Finding a wanted mean nearest-neighbour distance among crystals that contain cobalt

The search covers 16 crystals that contain cobalt, with the goal of a mean nearest-neighbour distance of 2.4936 Å to within 0.0100 Å. Candidates are calculated one by one with PBE as implemented in CP2K.

Before the search, the mean atomic mass of all candidates is known. The values are given below.

```
candidate      structure  mean atomic mass (u)
HfCoNiSi2          I-4m2                  70.5
CoSi            P6_3/mmc                  43.5
HfTaCo4Ge4          Cmmm                  88.6
CoAgSi2As2           R3m                  62.1
CoN          zinc blende                  36.5
CoGe2          CdI2 type                  68.1
Lu3CoPt2Bi3         Imm2                 177.9
TaAlCoRh            P4mm                  92.4
TiAlCo              P3m1                  44.6
CoPt3Si8            Pmmm                  72.4
Co3Ru3WMo             Pm                  95.0
VCoGe           P6_3/mmc                  60.8
Co2RuSi          Heusler                  61.8
Co2SiGe           P4/mmm                  54.6
MnCo           CsCl type                  56.9
TaNb3Co12         P4/mmm                  72.9
```

In earlier results for crystals that contain cobalt, those with a higher mean atomic mass mostly had a larger mean nearest-neighbour distance. The search relies on this trend when choosing candidates. The search begins with Co3Ru3WMo, and the calculation gives 2.5895 Å. Because the last result is too high, the search moves to a crystal with a lower mean atomic mass, namely TaNb3Co12 (72.9 u). The result is 2.5697 Å. This is too high, so the next candidate should have a lower mean atomic mass: Co2RuSi, with 61.8 u. It gives 2.5005 Å. Since this result is within the tolerance of the target value, the search among the candidates is complete.